The aim of this part of the work was to locate the strain along [001] under uniaxial stress for which the mean nearest-neighbour distance of CsSnI3 (cubic perovskite) equals 3.361 Å within a tolerance of 0.002 Å. The calculations were carried out with r2SCAN+SOC in the unnamed plane-wave code. Since runs are possible only at -1.6, -0.8, 0, +0.8 and +1.6 %, the answer is restricted to these values.

Starting at 0 %, we obtain 3.381 Å.

It is known that stretching a crystal usually moves its atoms apart. As the current result was too high, this pointed to -0.8 % as the next setting, and the run there gave 3.369 Å.

Drawing a straight line through the last two points suggests that the target is reached at roughly -1.33 %. At the nearest available setting, -1.6 %, the calculation yields 3.357 Å.

Between the neighbouring settings -1.6 % and -0.8 % the result passes the target of 3.361 Å, yet neither setting gives a value within the tolerance, so the search concluded without a match. The nearer result belongs to -1.6 % (3.357 Å), and interpolating linearly suggests the target would be met at about -1.33 %.